The search concerned 14 films that contain silicon. An ionisation energy of 7.9 eV, with a tolerance of 0.1 eV, was to be found, and the candidates were calculated one at a time at the PBE level with Quantum ESPRESSO.

From earlier calculations, the following values of band gap are available for the candidates.

| candidate | crystal structure | film | band gap (eV) |
|---|---|---|---|
| ZrSiO4(001) | I4_1/a | 10.6 Å | 4.0 |
| Lu2Si2O7(110) | C2/m | 10.6 Å | 4.2 |
| Si3Ge(11-20) | P3m1 | 7.8 Å, H-capped | 1.7 |
| Si2GeSnC2(010) | Cm | 3.5 Å | 1.3 |
| SiPbC2(11-20) | P6_3mc | 5.1 Å | 0.3 |
| SiO2(10-10) | R32 | 9.3 Å | 3.8 |
| BeSiN2(110) | I-42d | 5.8 Å | 3.0 |
| Si5Sn(11-20) | P3m1 | 8.0 Å, H-capped | 1.2 |
| HfSiO4(110) | F-43m | 8.8 Å | 0.7 |
| TaSi2BiO8(100) | I-4m2 | 3.4 Å | 1.8 |
| SiGeO4(100) | C2 | 4.2 Å | 4.1 |
| Si2SO3(100) | – | 8 Å, S at the surface | 0.7 |
| CaAl2Si2(11-20) | P-3m1 | 4.2 Å | 0.7 |
| Si7Ge(010) | Cmm2 | 19.0 Å, H-capped | 0.5 |

Among films that contain silicon, a larger band gap has mostly been found together with a higher ionisation energy in earlier results. The choice of the next candidate is guided by this.

SiGeO4(100) was calculated first, yielding an ionisation energy of 8.2 eV.

Since the last result was too high, a candidate with a smaller band gap was taken. For SiO2(10-10) (3.8 eV), 7.9 eV was obtained.

This crystal meets the tolerance and is recorded as the result of the search, which required two runs.